The question here is which biaxial strain in the (10-10) plane sets the band gap of BaO (NiAs type) to 2.238 eV, within 0.006 eV, and we answer it with LDA calculations in SIESTA. Calculations are possible at -3, -2, -1 and 0 % and at no intermediate or further settings.

The first run, at −3 %, gives 2.181 eV. A first result below the target at the outermost setting leaves only one direction open. The search therefore turns to −2 % and finds 2.235 eV. The value falls within the tolerance, and the search concludes here.